Task: among 12 arsenic vacancies, find one with a defect formation energy of 1.59 eV, within 0.09 eV. Each candidate is calculated in turn with LDA in CP2K 2026.2.

Earlier calculations provide the outward shift of the neighbours. The table shows it for each candidate.

| candidate | crystal structure | defect | mean outward shift of neighbours (Å) |
|---|---|---|---|
| CuAsS | Pnma | As vacancy, cell of 23 atoms | -0.1 |
| GaAlAs2 | Cm | As vacancy (site 1 of 4), cell of 35 atoms | -0.3 |
| As | R-3m | As vacancy, cell of 31 atoms | -0.1 |
| AlInAs2 | P-4m2 | As vacancy, +2% biaxial strain in the (001) plane, cell of 31 atoms | -0.1 |
| AlGa5Sb2As4 | Cm | As vacancy (site 2 of 4), cell of 23 atoms | -0.2 |
| Al2Ga5As6P | R3m | As vacancy (site 1 of 6), cell of 41 atoms | -0.2 |
| Ga2InAsP2 | Cm | As vacancy, cell of 35 atoms | -0.2 |
| Sc2ZrAs2Se2 | Pmmm | As vacancy (6-fold site), cell of 27 atoms | 0.0 |
| Al2AsP | P-4m2 | As vacancy, cell of 31 atoms | -0.3 |
| Al2SbAs | P-4m2 | As vacancy, cell of 31 atoms | -0.3 |
| Ga5InAs4P2 | Pm | As vacancy (site 1 of 4), cell of 23 atoms | -0.2 |
| AlAs | zinc blende | As vacancy, cell of 53 atoms | -0.2 |

Earlier results for arsenic vacancies show that a larger outward shift of the neighbours mostly goes with a lower defect formation energy. We use this to choose. We begin with the As vacancy in GaAlAs2 and get 3.55 eV. The result is above the target. We pick a crystal with a larger outward shift of the neighbours. This is the As vacancy in CuAsS, at -0.1 Å. It gives 1.54 eV. This crystal matches the target. The search ends.